Target: a volume per atom of 16.264 Å³, within 0.010 Å³, for Ta2W3 (Fmmm). Setting varied: strain along [100] under uniaxial stress. Method: PBEsol in VASP 6.6.1. No setting other than -2, -1, 0, +1 and +2 % can be run.

The first run, at 0 %, gives 16.390 Å³. The value so far is too high. Since stretching a crystal usually gives it more volume, the next run uses −2 %, which gives 16.260 Å³. The value falls within the tolerance, and no further runs are needed.